For NaCoO2 (R-3m), the question is which biaxial strain in the (0001) plane gives a band gap of 0.87 eV, within 0.01 eV. Calculations with LDA, run in CP2K 2026.2, are used to answer it. The data set covers the settings -2, -1, 0, +1 and +2 % and no others.

The first run, at 0 %, gives 0.83 eV. Since the result is too low and a single run gives no direction, the next calculation is at -2 %. The result is 0.91 eV. Drawing a straight line through the last two points gives about -1.0 % for the target. The nearest setting we can use is -1 %. It gives 0.87 eV. The value is within the tolerance, which completes the search after three runs.